At which biaxial strain in the (001) plane does the volume per atom of Rb2WO4 (C2/m) reach 20.53 Å³, within 0.03 Å³? Calculations with PBEsol in Quantum ESPRESSO are used to find out. No setting other than 0, +0.75, +1.5 and +2.25 % is available for a run.

The first run, at 0 %, gives 20.05 Å³.

The current result is too low, and stretching a crystal usually gives it more volume. This points to +1.5 % as the next setting. The run there gives 20.52 Å³. The target was 20.53 Å³. This result is within the tolerance, so no further run is needed.